The aim is a pressure of 11 GPa for Pd (fcc), within 2 GPa, by changing the volume per atom. Each setting was calculated with r2SCAN+D4, using VASP. One thing to be aware of is that the setting cannot be varied freely. Runs are possible at 13.865, 14.455, 15.045 and 15.635 Å³ and at no other values.

Starting at 14.455 Å³, the value is 5 GPa.

The current result is too low, and a smaller volume means a higher pressure. Putting those two together, the next setting to try was 13.865 Å³. It gave 15 GPa.

Neither 13.865 Å³ nor 14.455 Å³ gives a value within the tolerance, although the target of 11 GPa lies between their results and they are adjacent settings. The closest is 13.865 Å³, with 15 GPa. A linear estimate places the target at about 14.10 Å³.